At which strain along [11-20] under uniaxial stress does the volume per atom of CsLaNF (R3m) come to 22.93 Å³, within 0.03 Å³? We determine this with PBE in VASP. Calculations are possible at -3, -1.5, 0, +1.5 and +3 % and at no intermediate or further settings.

At 0 %, the first run yields 23.07 Å³. The value so far is too high. Since stretching a crystal usually gives it more volume, the next run moves to -1.5 %, which gives 22.92 Å³. With this value inside the tolerance, no further run is needed.